This section follows a search for the pressure that gives Y2TaNbO8 (P2) a volume per atom of 11.272 Å³, within 0.040 Å³, the volume per atom being calculated with PBEsol in Quantum ESPRESSO. It should be kept in mind that the available settings are restricted to 0, 4, 8 and 12 GPa, and no calculation can be performed between or beyond them.

We begin at 0 GPa, where the calculation gives 12.047 Å³. It is known that pressure lowers the volume per atom. With the current value too high, this fixes the side on which the search must continue, and the run with 4 GPa returned 11.760 Å³. A straight line through the last two runs reaches the target at about 10.8 GPa. The nearest available setting is 12 GPa, which gives 11.267 Å³. The value is within the tolerance, so the search stops at this point.

The runs described above are collected in the following table in the order in which they were carried out.

```
pressure (GPa)  volume per atom (Å³)
0                             12.047
4                             11.760
12                            11.267
```